Setting the mean nearest-neighbour distance of Zr (hcp) by adjusting the pressure

The task is to find the pressure at which Zr (hcp) has a mean nearest-neighbour distance of 3.1401 Å, to within 0.0030 Å. The mean nearest-neighbour distance is calculated with PBEsol in CP2K. Calculations can only be carried out at the following settings: 0, 2, 4 and 6 GPa.

At 2 GPa, the first calculation gives 3.1475 Å. It is known that pressure usually brings the atoms closer together. Since the value so far is too high, this points the search toward 4 GPa, and that setting gives 3.1313 Å. The settings 2 GPa and 4 GPa are neighbours, and the target of 3.1401 Å lies between their results, but neither result is within the tolerance. The closer of the two is 2 GPa, with 3.1475 Å. A straight line between the two results reaches the target at about 2.9 GPa.